# Biaxial strain in its plane as a control on the mean nearest-neighbour distance of Zr2Se3S (single layer)

Using PBEsol in GPAW, we look for the biaxial strain in its plane that brings the mean nearest-neighbour distance of Zr2Se3S (single layer) to 2.617 Å, allowing a tolerance of 0.002 Å. It should be kept in mind that the calculations were restricted to -3, -1.5, 0, +1.5 and +3 %.

A first calculation at 0 % gives a value of 2.605 Å.

The current value is too low, and the physics offers a clear guide here: stretching a crystal usually moves its atoms apart. Following this, the search turns to +1.5 %, where the value is 2.616 Å.

The value falls within the tolerance, and the search stops here, having used two runs.